# Matching a required minimum direct gap within crystals that contain indium

To find a minimum direct gap of 1.93 eV within 0.07 eV among 10 crystals that contain indium, the candidates are calculated one by one with G0W0@PBE in ABINIT. Before these calculations, all structures were relaxed with PBEsol.

The candidates and their known mean atomic mass are listed in the table below.

```
candidate         mean atomic mass (u)
YScInN3 (P3m1)                      48
Sc2InN3 (P-3m1)                     41
ScAlInN3 (P3m1)                     38
AlIn2AsP2 (Cm)                      66
AlInAsP (P3m1)                      62
Al2InAs2P (Cm)                      58
YAlInN3 (P3m1)                      45
AlIn2AsP2 (P3m1)                    66
ScInO3 (P3m1)                       42
InF3 (P-3m1)                        43
```

Within crystals that contain indium, earlier results link a higher mean atomic mass to a smaller value of minimum direct gap in most cases. The candidates are chosen accordingly.

First, YScInN3 is calculated, giving a minimum direct gap of 2.95 eV.

To bring the value down, the next candidate is Al2InAs2P, with a higher mean atomic mass of 58 u. Its result is 1.90 eV.

This crystal matches the target 1.93 eV, so the search stops here after two runs.